# Which pressure brings the density of Na2O (antifluorite) to its target value

At what pressure does the density of Na2O (antifluorite) come to 2.61 g/cm³, within 0.02 g/cm³? To answer this, we ran calculations with PBEsol in VASP at a sequence of settings. The set of settings we were able to run comprises 0, 2.5, 5 and 7.5 GPa and nothing else.

The search opened with a run at 0 GPa, which gave 2.44 g/cm³. Since pressure raises the density, and the value found so far was too low, the search shifted to 5 GPa, where the result was 2.65 g/cm³. The target therefore lies between the results at 0 GPa and 5 GPa, so we ran next at 2.5 GPa, which lies between them, and obtained 2.55 g/cm³. The settings 2.5 GPa and 5 GPa are neighbours, and the target of 2.61 g/cm³ lies between their results, yet both miss it by more than the tolerance allows. The closest result came from 5 GPa, at 2.65 g/cm³, and a linear interpolation suggests the target would be reached at about 4.0 GPa.